# Choice of strain along [1-100] under uniaxial stress for a target volume per atom in TiMoN2 (P-6m2)

Task: find the strain along [1-100] under uniaxial stress that brings the volume per atom of TiMoN2 (P-6m2) to 9.84 Å³ (tolerance 0.01 Å³). Method: PET-OMat-S, program: UPET 0.3.1. The set of settings for which results can be obtained is limited to -2.4, -1.2, 0, +1.2 and +2.4 %.

A first calculation at 0 % returns 9.78 Å³.

The last result is too low, and stretching a crystal usually gives it more volume. Accordingly, +1.2 % is tried next. It yields 9.84 Å³.

The result lies within the tolerance, and the search stops here, after two runs.